**Electron affinity of films that contain oxygen: locating a target value**

Which of the 12 films that contain oxygen has an electron affinity of 6.2 eV, within 0.2 eV, is found by calculating candidates in turn with AM05 in SIESTA.

The table gives the band gap of the candidates, taken from earlier calculations.

| candidate | crystal structure | film | band gap (eV) |
|---|---|---|---|
| HfO2(110) | I4_1/amd | 5.7 Å | 4.1 |
| In2O3(0001) | P3_121 | 9.8 Å | 0.5 |
| Ta2ZnO6(001) | P4_2/mnm | 4.6 Å | 0.7 |
| Ga3InO6(100) | – | 12 Å, In at the surface | 2.0 |
| ZrHfO4(001) | P2_1 | 10.5 Å | 2.8 |
| RbLaO2(11-20) | R-3m | 5.6 Å | 2.0 |
| ZnO(10-10) | – | 8 Å, O at the surface | 1.2 |
| RbReO4(001) | I4_1/a | 16.2 Å | 4.2 |
| AgAsO2(001) | C2 | 6.3 Å | 2.4 |
| LaLuO3(11-20) | P3m1 | 7.5 Å | 3.2 |
| NaHO(010) | P2_1/m | 10.1 Å | 3.1 |
| Ga2O3(100) | – | 12 Å, Ga at the surface | 2.0 |

The choice is guided by earlier results for films that contain oxygen: in these, a larger band gap mostly comes with a smaller electron affinity.

First candidate: RbLaO2(11-20), with 0.4 eV.

The last result is too low, so the next candidate has a smaller band gap: In2O3(0001), with 0.5 eV. It gives 6.2 eV.

This crystal meets the target 6.2 eV within the tolerance, so it is the one sought. The search ends after two runs.